Screening crystals that contain iodine for a chosen bulk modulus

Among 12 crystals that contain iodine, I searched for one with a bulk modulus within 1.00 GPa of 47.50 GPa, calculating the candidates one at a time with SevenNet-0 in SevenNet.

Values of the formation energy from earlier calculations are available for all candidates. They are listed here.

```
candidate          structure  formation energy (eV/atom)
Cs2LiLaI6              Fm-3m                       -1.63
Sr2I2O                  Cmmm                       -2.08
LiI3O8                   P-4                       -0.64
CsCdI3      cubic perovskite                       -1.09
Bi4PIO4                 C2/m                       -0.87
CsRb3I2Br2            I4/mmm                       -1.74
RbNa2BiI6              Fm-3m                       -0.89
Na2Li2I2O             I4/mmm                       -1.41
Bi4SbIO4                C2/m                       -0.84
Bi4IBr3O4                 Pm                       -1.08
Rb2IBr                P4/mmm                       -1.70
Cu2ICl                  P3m1                       -0.33
```

Among crystals that contain iodine, earlier results show that those with a higher formation energy mostly have a higher bulk modulus. I used this to guide the choice.

1. I started with Na2Li2I2O, which gives 21.07 GPa.
2. Too low, so I looked for a higher formation energy and took Cu2ICl (-0.33 eV/atom). The result is 47.26 GPa.

So this is the crystal that the search was meant to find, reached after two runs.